The biaxial strain in the (100) plane required for the volume per atom of Ga8Sb3As2P3 (Pm) to reach 25.767 Å³, within a tolerance of 0.070 Å³, is located by a series of PBE runs in VASP. Calculations were restricted to -1.2, 0, +1.2 and +2.4 %.

The search is started at +1.2 %, where 25.269 Å³ is obtained. +2.4 % was tried next, because the value so far was too low and stretching a crystal usually gives it more volume. It gave 25.742 Å³. The target of 25.767 Å³ is thus met within the tolerance, and no further runs were required.